You want to know which of 16 crystals of space group P-3m1 comes to a maximum zone-centre phonon frequency without LO shift of 175 cm⁻¹, give or take 20 cm⁻¹. I work through them one at a time with LDA in SIESTA 5.4.2. The table below lists the volume per atom of each candidate from earlier calculations.

```
candidate   volume per atom (Å³)
TiMoN2                      9.46
HfTiS4                     19.02
ZrMoN2                     10.73
TiSnS4                     19.62
SiGe                       21.24
PtSnTe4                    26.85
GeSn2Te2Se                 27.53
TaNbC                      13.44
Ti3CN2                      9.35
In3Ir2                     18.84
Al3Cu2                     14.20
ZrHfSe2S2                  22.17
MoTeSe                     21.83
HfMoN2                     10.49
GaCu2BiO4                  13.40
NbVN2                       9.42
```

For crystals of space group P-3m1, earlier results show the maximum zone-centre phonon frequency without LO shift mostly falling as the volume per atom rises. I use this to pick the next candidate. The first candidate is TiSnS4, with a maximum zone-centre phonon frequency without LO shift of 377 cm⁻¹. That is too high, so I take a crystal with a larger volume per atom next: GeSn2Te2Se, whose volume per atom is 27.53 Å³. It gives 164 cm⁻¹. It falls within the tolerance, so this crystal is the one, found after two runs.